My aim in this section is to find the share of Si replaced by Sb at which SiSn (Pmma) attains a lattice parameter a of 4.2735 Å, to within 0.0200 Å. The calculations were done with optB88-vdW, using CP2K 2026.2. The available data are limited to the settings 0, 6.25, 12.5 and 25 %.

I started the search at 25 %, where the value comes out as 4.6560 Å.
I began at one end of the range of settings, and the result there was too high. All remaining candidates lie on the opposite side, so the second run uses 6.25 %. It gives 4.2865 Å.
This meets the target of 4.2735 Å within the tolerance, which concludes the search.